### Tuning the lattice parameter b of AlGa2BN4 (Cm) by pressure

For AlGa2BN4 (Cm), the aim is a lattice parameter b of 2.92 Å within 0.01 Å, reached by varying the pressure. The runs use rVV10 in the unnamed code. Runs can be carried out at 0, 1.5, 3, 4.5 and 6 GPa, and at no other setting.

The first run, at 4.5 GPa, gives 2.94 Å.
The value obtained so far is too high. Since pressure usually shortens the lattice parameters, the next run uses 6 GPa, which gives 2.92 Å.
The result therefore matches the target of 2.92 Å within the tolerance, and no further runs are needed.